Search among 12 films that contain aluminium for an ionisation energy of 5.83 eV, within 0.05 eV. Method: PBE+D3 in VASP, one candidate per run. Geometry relaxation was done separately, with PBEsol. Earlier calculations give the following values of band gap for the candidates.

```
candidate       crystal structure    film  band gap (eV)
AlGaPN(11-20)                P3m1   8.7 Å            0.8
AlGaInSb3(100)               Imm2   8.9 Å            0.6
AlInS3(11-20)                 R3c  12.6 Å            1.1
Al4GaAs5(100)                 I-4   9.0 Å            0.6
AlGaBP3(010)                 Imm2   7.2 Å            0.2
AlGa2Sb3(010)                Imm2  13.0 Å            0.5
AlAgS2(11-20)                P3m1  15.7 Å            1.6
GaAlAs2(11-20)                R3m  10.1 Å            0.8
Al3As2P(11-20)               P3m1   7.9 Å            1.2
AlN(10-10)               wurtzite  10.8 Å            2.6
AlBP2(11-20)                  R3m   7.0 Å            0.8
GaAlN2(11-20)                P3m1   9.4 Å            2.3
```

The choice relies on earlier results for films that contain aluminium: where the band gap is larger, the ionisation energy is mostly higher. Candidate 1, AlGaBP3(010): ionisation energy 5.00 eV. That is too low. Next comes a crystal with a larger band gap: AlAgS2(11-20), at 1.6 eV. It gives 5.75 eV. Below target. GaAlN2(11-20), whose band gap is larger at 2.3 eV, gives 5.80 eV. With a target of 5.83 eV, this crystal meets the criterion, and no further crystals are needed.